Reaching a wanted density in Zr2HfWC4 (Cm): a scan of the strain along [001] under uniaxial stress

The question here is which strain along [001] under uniaxial stress brings the density of Zr2HfWC4 (Cm) to 10.364 g/cm³ within 0.004 g/cm³. It is answered with PBEsol calculations in GPAW. The choice is limited to -0.5, 0, +0.5 and +1 %, because runs were possible only at these settings.

A first run at 0 % results in 10.421 g/cm³. Up to this point the value was too high. It is known that stretching a crystal usually lowers its density, so the search moved to +1 % and obtained 10.364 g/cm³. This is within the tolerance, so the search ended after two runs.